## Target volume per atom of WMoN2 (P-3m1): scan over strain along [0001] under uniaxial stress

This search looked for the strain along [0001] under uniaxial stress at which WMoN2 (P-3m1) had a volume per atom of 10.264 Å³, within 0.010 Å³. All runs used PBE in GPAW 26.7.0. The available settings were -1.5, 0, +1.5 and +3 %, and no runs were made at other values.

A first run was made at 0 %. It gave 10.107 Å³. The result was too low, and it is known that stretching a crystal usually gives it more volume. The search therefore moved to +3 %, which gave 10.264 Å³. This was close enough to the target, and we stopped the search at that point.